This entry seeks the strain along [1-100] under uniaxial stress at which W4Te7Se (P3m1) has a minimum direct gap of 0.647 eV. A deviation of 0.006 eV is accepted. The runs use revTPSS in VASP. The structures used here come from an earlier relaxation with rev-vdW-DF2. The permitted settings are -3, -2, -1 and 0 %. Runs at other settings are not possible.

At -2 % the result is 0.726 eV. This is too high. One run does not show which way to go. A second run at -3 % gives 0.763 eV. A straight line through the last two runs reaches the target at about +0.1 %. The nearest available setting is 0 %. It gives 0.644 eV. The result matches the target of 0.647 eV within the tolerance. The search stops after three runs.